For InN (zinc blende), the biaxial strain in the (001) plane giving a maximum zone-centre phonon frequency without LO shift of 454.4 cm⁻¹, with a tolerance of 3.0 cm⁻¹, was searched for. The calculations were carried out at the PBE level using GPAW 26.7.0. Calculations can be performed only at the following settings: -4.5, -3, -1.5 and 0 %.

At 0 %, a value of 436.2 cm⁻¹ was obtained in the first run. A value below the target was obtained in the first run, which used a setting at one end of the range. The search is therefore continued on the one remaining side, with −1.5 %. The result is 453.8 cm⁻¹. The target is reached at −1.5 %, with 453.8 cm⁻¹. The search was thus completed after two runs.